Finding the strain along [100] under uniaxial stress at which Ba2ZrHfO6 (P4/mmm) has the desired band gap

The task is to find the strain along [100] under uniaxial stress that gives Ba2ZrHfO6 (P4/mmm) a band gap of 3.002 eV within 0.020 eV. Each run is a PBEsol calculation in SIESTA. Before these calculations, the structures had been relaxed with PBE. The set of possible settings is fixed: 0, +1.5, +3 and +4.5 %.

At 0 %, the first calculation gives 3.158 eV. The opening run was at the limit of the settings and gave too high a value. All other settings are therefore on the same side, and +3 % came next. It returned 2.965 eV.

The results at 0 % and +3 % fall on either side of the target, so +1.5 % was chosen between them. It gives 3.062 eV. Neither +1.5 % nor +3 % gets within the tolerance of the target value 3.002 eV, although the target lies between their results and no setting lies between them. +3 % is nearer, at 2.965 eV. Linear interpolation between the two gives about +2.4 %.